Take W3MoSe6S2 (P3m1). Which strain along [1-100] under uniaxial stress gives it a mean nearest-neighbour distance of 2.5038 Å, to within 0.0010 Å? We'll find out by running rev-vdW-DF2 in CP2K. We can't pick any setting we like. We can run at -3, -2, -1 and 0 %, and only there.

Start with −3 %. It comes out at 2.4883 Å.

Right now we are too low. Here is the physics: stretching a crystal usually moves its atoms apart. That points to −1 %. The result is 2.5033 Å.

That is within the tolerance. We stop here.